Searching crystals that contain sulfur for a crystal with a chosen volume per atom

The task is to pick out, among 8 crystals that contain sulfur, one with a volume per atom of 22.34 Å³, within 0.20 Å³. Each candidate is calculated in turn with r2SCAN in the unnamed plane-wave code.

The following table gives the known mean atomic mass for every candidate.

```
candidate          mean atomic mass (u)
Ge4SnTe2S3 (I4mm)                  76.1
InCuTeS (P1)                       84.5
Cd3HgTe3S (R3m)                   119.1
HgGeTeS (P4/mmm)                  108.2
CuPS (Pnma)                        42.2
Hg5TeSeS3 (R3m)                   130.6
Zn3HgSe2S2 (P3m1)                  77.3
InS (Pnma)                         73.4
```

In earlier calculations on crystals that contain sulfur, a higher mean atomic mass has mostly been accompanied by a larger volume per atom, which gives the search a sensible direction.

The first candidate is InCuTeS, and its volume per atom comes out at 25.46 Å³.

The value lies above the target. A lower mean atomic mass is needed, and InS, with 73.4 u, gives 23.41 Å³.

Being too high, the result points towards a lower mean atomic mass, so CuPS is tried next. Its mean atomic mass is 42.2 u, and it yields 17.30 Å³.

The search closes here with nothing found. The results so far, read together with the rule that guided each choice, place the wanted mean atomic mass between 42.2 u and 73.4 u. No candidate left to try lies in that range, and the closest any result came was InS's 23.41 Å³.